Target ionisation energy among films with (010) faces that contain sulfur

The aim is to find a crystal among 11 films with (010) faces that contain sulfur whose ionisation energy is 5.19 eV, accurate to 0.04 eV. Candidates are run one at a time with PBEsol in GPAW. Earlier calculations provide the mean nearest-neighbour distance for every candidate, shown here.

| candidate | crystal structure | film | mean nearest-neighbour distance (Å) |
|---|---|---|---|
| Ge5Te4S(010) | Cm | 6.1 Å | 2.5950 |
| Ge3TeSeS(010) | Cm | 7.9 Å | 2.5472 |
| ZnBeTeS(010) | Cm | 5.8 Å | 2.2166 |
| BaS2(010) | C2/c | 4.7 Å | 2.4098 |
| CuAsS(010) | Pnma | 3.8 Å | 2.2094 |
| Ta2S5(010) | Pmmn | 7.5 Å | 2.2717 |
| GaAgSeS(010) | Cc | 4.1 Å | 2.3519 |
| Ge5Te3S2(010) | Cm | 8.0 Å | 2.5782 |
| NaLiS2(010) | C2/m | 6.9 Å | 2.3886 |
| PdSeS(010) | P2_12_12_1 | 5.8 Å | 2.2722 |
| PdS2(010) | Pbca | 8.4 Å | 2.1521 |

For films with (010) faces that contain sulfur, previous results suggest that the ionisation energy is usually lower when the mean nearest-neighbour distance is larger. This steers the search. Starting with Ge5Te4S(010), the result is 4.77 eV. The result is too low. Choosing a smaller mean nearest-neighbour distance, we take BaS2(010), whose mean nearest-neighbour distance is 2.4098 Å, and get 5.20 eV. With 5.20 eV, BaS2(010) meets the target of 5.19 eV, after two runs in total.